A target bulk modulus among crystals of space group C2/m

Goal: among 10 crystals of space group C2/m, find one whose bulk modulus is 134.91 GPa within 7.00 GPa. Method: MACE-MPA-0 calculations in MACE, one candidate after another.

Each candidate's volume per atom is known from earlier calculations. The values are:

```
candidate     volume per atom (Å³)
HfRuSn2O6                   13.248
NbMnGe4                     15.889
Na6CdSn2                    29.637
Ti2W3                       16.052
Co6Ir                       11.599
CoNi2B3                      7.904
MgZn2CdSi2O8                10.579
Cd2Ag3BiO6                  16.650
ZrTi2N3                     10.580
Nb2Mo4N3                    12.722
```

To decide which candidate to try, we use what is known about crystals of space group C2/m. Earlier results show that those with a larger volume per atom mostly have a lower bulk modulus. First, Nb2Mo4N3 is calculated. The result is a bulk modulus of 270.18 GPa. To lower the result, we choose a larger volume per atom. The candidate Cd2Ag3BiO6 (16.650 Å³) gives 83.32 GPa. Linear estimate: a volume per atom of about 15.566 Å³. Nearest candidate left: NbMnGe4, with 15.889 Å³. Result: 91.41 GPa. This is too low, so the next candidate should have a smaller volume per atom. We take HfRuSn2O6, whose volume per atom is 13.248 Å³. It gives 174.21 GPa. The search stops after four runs without a result. According to the results so far and the guiding rule, the volume per atom of the wanted crystal should lie between 13.248 Å³ and 15.889 Å³. No candidate left untried lies within this interval. The closest value came from HfRuSn2O6: 174.21 GPa.